To find which of 12 crystals of space group I4/m had an electronic permittivity of 2.377 (tolerance 0.100), I calculated the electronic permittivity candidate by candidate using VASP with PBE.

For each candidate, the minimum direct gap from earlier calculations is shown in the table.

| candidate | minimum direct gap (eV) |
|---|---|
| Sr2HfSnO6 | 3.881 |
| Sr2HfTiO6 | 2.673 |
| Sr2ZrHfO6 | 3.886 |
| Sr2MgMoO6 | 2.205 |
| HfTiPb2O6 | 2.374 |
| Sr2ZrTiO6 | 2.625 |
| MgZn2WO6 | 1.652 |
| Ba2CaMoO6 | 2.225 |
| Ca2ZrTiO6 | 2.871 |
| K4NaCl5 | 4.957 |
| Sr2MgWO6 | 3.001 |
| MgCd2MoO6 | 1.833 |

In earlier results for crystals of space group I4/m, the electronic permittivity was mostly lower when the minimum direct gap was larger, which I used to pick the next candidate.

First I calculated Ca2ZrTiO6. Its electronic permittivity was 5.366. The result was above the target, so the next candidate needed a larger minimum direct gap. I chose K4NaCl5 (4.957 eV), which gave 2.322. K4NaCl5 met the target with 2.322, after two runs.